Candidates from a set of 13 crystals that contain lithium are calculated one at a time with PBE in GPAW, until one shows a minimum direct gap of 4.2 eV within 0.1 eV. All crystal structures are relaxed beforehand with r2SCAN. The following table gives the mean atomic mass of each candidate, available before the search.

| candidate | mean atomic mass (u) |
|---|---|
| CsLiNb2O6 (P4/mmm) | 42.17 |
| Li2AsPS6 (Cm) | 31.21 |
| LiAsSe2 (C2/m) | 59.95 |
| K2LiVS4 (Fddd) | 33.04 |
| Na3LiZn2S4 (Imm2) | 33.49 |
| LiTlCl3 (Fm-3m) | 63.53 |
| Cs2LiVS4 (Fddd) | 56.49 |
| LiAgCl2 (R-3m) | 46.43 |
| LiAsSe2 (Cc) | 59.95 |
| LiBrO3 (R3m) | 26.97 |
| Li2HgSiTe4 (I-42m) | 94.12 |
| Rb2LiVS4 (Fddd) | 44.63 |
| LiCl (rock salt) | 21.20 |

For crystals that contain lithium, earlier results link a higher mean atomic mass to a smaller minimum direct gap in most cases, which directs the search.

Starting with Cs2LiVS4, we find a minimum direct gap of 1.6 eV. Being below the target, this points to a crystal with a lower mean atomic mass, and LiBrO3, at 26.97 u, yields 3.8 eV. A linear estimate from the last two points suggests a mean atomic mass near 21.60 u. The closest remaining candidate is LiCl, at 21.20 u, giving 6.4 eV. Search terminated without result. From the results so far and the search rule, the sought crystal should have a mean atomic mass between 21.20 u and 26.97 u. None of the untried candidates falls in this interval. Closest value obtained: 3.8 eV, for LiBrO3.